Which of 10 crystals of three elements reaches a minimum direct gap of 7.60 eV, within 0.20 eV? To answer this, I computed the minimum direct gap of one candidate at a time with PBE+D3(BJ) in CP2K. All calculations start from structures that I relaxed previously with PBEsol. The candidates and their known mean atomic masses are shown in the table below.

```json
[
  {"candidate": "Al5As2P3 (R3m)", "mean atomic mass (u)": 37.77},
  {"candidate": "MgZn5O6 (C2)", "mean atomic mass (u)": 37.27},
  {"candidate": "LaAlO3 (cubic perovskite)", "mean atomic mass (u)": 42.78},
  {"candidate": "RbBr2Cl (P4/mmm)", "mean atomic mass (u)": 70.18},
  {"candidate": "K2MgCl4 (I4/mmm)", "mean atomic mass (u)": 34.90},
  {"candidate": "AlGaO3 (R3c)", "mean atomic mass (u)": 28.94},
  {"candidate": "Mg5ZnO6 (Cmmm)", "mean atomic mass (u)": 23.57},
  {"candidate": "Zn2As2O7 (C2/m)", "mean atomic mass (u)": 35.69},
  {"candidate": "BPO4 (I-4)", "mean atomic mass (u)": 17.63},
  {"candidate": "ZnCd7Te8 (P3m1)", "mean atomic mass (u)": 117.07}
]
```

Within crystals of three elements, earlier calculations show that the minimum direct gap mostly moves against the mean atomic mass, such that a higher mean atomic mass means a smaller minimum direct gap. The search followed this trend. The search opened with Mg5ZnO6, which yielded 3.87 eV. That is too low. Moving to a lower mean atomic mass, I calculated BPO4, whose mean atomic mass is 17.63 u, and found 7.59 eV. This crystal is therefore the one I was looking for.